A target volume per atom among crystals of space group P4/mmm

The candidates are 15 crystals of space group P4/mmm. The goal is a volume per atom of 17.2 Å³, within 0.5 Å³. Each candidate is calculated separately with SevenNet-0 in SevenNet 0.13.0. Each candidate's mean atomic mass is available before the search starts. The values are as follows.

| candidate | mean atomic mass (u) |
|---|---|
| LiZr2BiO6 | 49 |
| LaPb2BiO6 | 86 |
| ReWO6 | 58 |
| Sr2ZrRuO6 | 46 |
| VMo7 | 90 |
| NbVN2 | 43 |
| Sr2NbRuO6 | 47 |
| BaNaTa2O6 | 62 |
| SrCaCd2O4 | 52 |
| ZrHfSe4 | 98 |
| SrEuO2 | 68 |
| Sr2ZrNbO6 | 46 |
| WMoO6 | 47 |
| ZnCuO2 | 40 |
| Zn4Sb2S | 77 |

The choice of candidates is guided by earlier results for crystals of space group P4/mmm. In these, the volume per atom is mostly larger when the mean atomic mass is higher.

WMoO6 is calculated first. It gives 14.3 Å³. This result is too low. The next candidate therefore has a higher mean atomic mass. It is BaNaTa2O6, with a mean atomic mass of 62 u. Its result is 13.4 Å³. The result for BaNaTa2O6 does not follow the rule of thumb. It lies further from the target. Other factors besides the mean atomic mass matter. Since the value is too low, the next crystal needs a higher mean atomic mass. Zn4Sb2S has a mean atomic mass of 77 u. Its calculated value is 23.3 Å³. The linear estimate through the last two points is a mean atomic mass of about 68 u. No remaining candidate matches it exactly. SrEuO2 is nearest, at 68 u, and gives 17.0 Å³. The sought crystal has been found. No further candidates are checked.